**Which biaxial strain in its plane gives In2SeS (single layer) the film height I wanted**

To find the biaxial strain in its plane that brings the film height of In2SeS (single layer) to 5.248 Å (within 0.008 Å), I ran a series of PBE calculations in CP2K. Keep in mind that I can only compute at -1.2, 0, +1.2 and +2.4 %.

I started at 0 % and got 5.301 Å.

The value is above the target, and with a single point I can't tell the direction, so I tried −1.2 % next, which gives 5.351 Å.

From a linear estimate on the last two runs, the target should be at about +1.3 %. I went with +1.2 %, the nearest option, and it gives 5.249 Å.

Since this is within the tolerance, I ended the search here.